# Which of the crystals with the rutile structure has the wanted band gap

Target: a band gap of 10.98 eV, within 0.20 eV, among 8 crystals with the rutile structure. Candidates are computed in turn with G0W0@PBE in VASP 6.6.1. Relaxation of the structures was done earlier with PBE, not with the method used here.

Below, the mean atomic mass of each candidate, known in advance.

| candidate | mean atomic mass (u) |
|---|---|
| MgF2 | 20.8 |
| ZrO2 | 41.1 |
| CdF2 | 50.1 |
| HfO2 | 70.2 |
| BeF2 | 15.7 |
| MgCl2 | 31.7 |
| ZnF2 | 34.5 |
| CaF2 | 26.0 |

The choice is guided by earlier results for crystals with the rutile structure: a higher mean atomic mass has mostly come with a smaller band gap. ZrO2 comes first. Its band gap is 5.05 eV. Since the result falls short of the target, the next candidate is chosen with a lower mean atomic mass. This is BeF2, with a mean atomic mass of 15.7 u, and its calculation yields 12.81 eV. A straight line through the last two results puts the target at a mean atomic mass of about 21.7 u. Of those left, MgF2 comes nearest (20.8 u) and gives 11.12 eV. That matches the target of 10.98 eV, so this is the crystal sought, found after three runs.